The question was which of 8 crystals that contain yttrium had a density of 6.429 g/cm³, within 0.060 g/cm³. We calculated the density one candidate at a time, with AM05 in VASP. The mean atomic mass was already known for every candidate. It is listed below.

| candidate | structure | mean atomic mass (u) |
|---|---|---|
| Y2AlGa3N6 | Cm | 41.50 |
| Y2Se3 | P-3m1 | 82.95 |
| YB6 | Pm-3m | 21.97 |
| YCu | CsCl type | 76.23 |
| YPtSb | half-Heusler | 135.25 |
| La3YO6 | P3m1 | 60.16 |
| YSc2In2N5 | R-3m | 47.85 |
| Y2Al3N5 | R-3m | 32.88 |

Earlier results for crystals that contain yttrium showed a pattern. Those with a higher mean atomic mass mostly had a higher density. This guided the choice. The search began with Y2AlGa3N6, which gave 5.296 g/cm³. Below the target. A crystal with a higher mean atomic mass was needed. We took La3YO6 (60.16 u), which gave 6.503 g/cm³. The linear estimate gave a mean atomic mass of about 59.02 u. YSc2In2N5, at 47.85 u, was the nearest candidate left. Its result was 6.435 g/cm³. YSc2In2N5 gave 6.435 g/cm³. That met the target of 6.429 g/cm³, after three runs.